# Setting the longitudinal speed of sound of Ge (diamond) through the biaxial strain in the (110) plane

Goal: the biaxial strain in the (110) plane at which Ge (diamond) has a longitudinal speed of sound of 5.13 km/s, within 0.01 km/s. Calculations with PBEsol in Quantum ESPRESSO. Choice of setting is restricted to -3, -2, -1 and 0 %.

At 0 % the result is 5.00 km/s. With the first run at an end of the range and its value too low, only one direction is left. Running -1 % gives 5.07 km/s. A straight line through the last two runs reaches the target near -1.9 %. The nearest available setting is -2 %, which gives 5.13 km/s. -2 % meets the target: 5.13 km/s, against 5.13 km/s, after three runs.